The question is which of 13 crystals of space group P1 that contain sulfur has a band gap of 0.75 eV, within 0.06 eV. The band gap is calculated with PBEsol in VASP, one candidate at a time. The mean nearest-neighbour distance of each candidate is known from earlier calculations. The values are listed below.

```json
[
  {"candidate": "Li2Sb2SeS3", "mean nearest-neighbour distance (Å)": 2.60},
  {"candidate": "In2CdSeS3", "mean nearest-neighbour distance (Å)": 2.50},
  {"candidate": "Ga3InS6", "mean nearest-neighbour distance (Å)": 2.28},
  {"candidate": "Si3SnSe4S4", "mean nearest-neighbour distance (Å)": 2.21},
  {"candidate": "Zn2Cd3TeSeS3", "mean nearest-neighbour distance (Å)": 2.45},
  {"candidate": "Na6B2Se5S", "mean nearest-neighbour distance (Å)": 2.35},
  {"candidate": "Sn4Se7S", "mean nearest-neighbour distance (Å)": 2.52},
  {"candidate": "ZnHgSnSeS3", "mean nearest-neighbour distance (Å)": 2.39},
  {"candidate": "Ba2SeS3", "mean nearest-neighbour distance (Å)": 2.50},
  {"candidate": "Zn4Cd6Te3SeS6", "mean nearest-neighbour distance (Å)": 2.46},
  {"candidate": "ZnGa2CdCu2S6", "mean nearest-neighbour distance (Å)": 2.29},
  {"candidate": "BPSO3", "mean nearest-neighbour distance (Å)": 1.56},
  {"candidate": "La3Y3TaNbS14", "mean nearest-neighbour distance (Å)": 2.53}
]
```

Among crystals of space group P1 that contain sulfur, a larger mean nearest-neighbour distance mostly goes with a smaller band gap. Earlier results show this. The search uses it as a guide.

The search starts with Si3SnSe4S4. The calculated band gap is 1.68 eV.

Since the value is too high, Zn2Cd3TeSeS3 follows. Its mean nearest-neighbour distance of 2.45 Å is larger. The calculation gives 0.78 eV.

The condition is fulfilled by this crystal. No further candidates are examined.